A Fermi velocity of 4.85 ×10⁵ m/s, within 0.10 ×10⁵ m/s, is sought among 9 crystals of space group Immm. For this purpose, the candidates are calculated individually with VASP at the LAK level. Prior to these calculations, all structures had been relaxed with r2SCAN.

The candidates are listed below together with their mean atomic masses, which are known in advance.

```json
[
  {"candidate": "Ta2SiGe", "mean atomic mass (u)": 115.7},
  {"candidate": "AlMo3", "mean atomic mass (u)": 78.7},
  {"candidate": "VPt2", "mean atomic mass (u)": 147.0},
  {"candidate": "NbPd2", "mean atomic mass (u)": 101.9},
  {"candidate": "AlRu3", "mean atomic mass (u)": 82.5},
  {"candidate": "TaPd2", "mean atomic mass (u)": 131.3},
  {"candidate": "Ta2AlGe", "mean atomic mass (u)": 115.4},
  {"candidate": "TiPd2", "mean atomic mass (u)": 86.9},
  {"candidate": "Nb3Al", "mean atomic mass (u)": 76.4}
]
```

Earlier results for crystals of space group Immm show that those with a higher mean atomic mass mostly have a higher Fermi velocity. This was used to guide the choice of candidates.

The search is started with Ta2AlGe, which gives 6.27 ×10⁵ m/s. This result is too high, so a crystal with a lower mean atomic mass is taken next: TiPd2, with a mean atomic mass of 86.9 u. It gives 4.21 ×10⁵ m/s. The straight line through the latest two results reaches the target near a mean atomic mass of 95.8 u. NbPd2, whose mean atomic mass of 101.9 u is the closest of the remaining candidates, is calculated next and gives 5.83 ×10⁵ m/s. The search for a crystal with 4.85 ×10⁵ m/s was ended after three runs. The results indicate that such a crystal should have a mean atomic mass between 86.9 u and 101.9 u, yet the untried candidates all lie outside this range. The closest result is that of TiPd2, 4.21 ×10⁵ m/s.